**Search over pressure for a chosen change in volume per atom of BaHfTi2O7 (Imma)**

Question: at which pressure does the change in volume per atom of BaHfTi2O7 (Imma) reach -6.709 %, within 0.300 %? Answered with r2SCAN calculations in the unnamed code. The available settings are 4, 8, 12 and 16 GPa, and no runs can be made at other values.

Run 1 at 4 GPa yields -2.147 %. With the first run at one end of the range and its value too high, there is only one direction left to search. 8 GPa comes next and yields -4.066 %. On a straight line through the last two runs, the target falls at about 13.5 GPa. The run at 12 GPa, closest to that, gives -5.794 %. Continuing in the same direction to 16 GPa gives -7.366 %. No available setting is within the tolerance. Between the neighbouring settings 12 GPa and 16 GPa the result passes -6.709 %, but neither value is near enough. 16 GPa is closer and gives -7.366 %. Drawing a straight line between the two results gives about 14.3 GPa as the crossing point.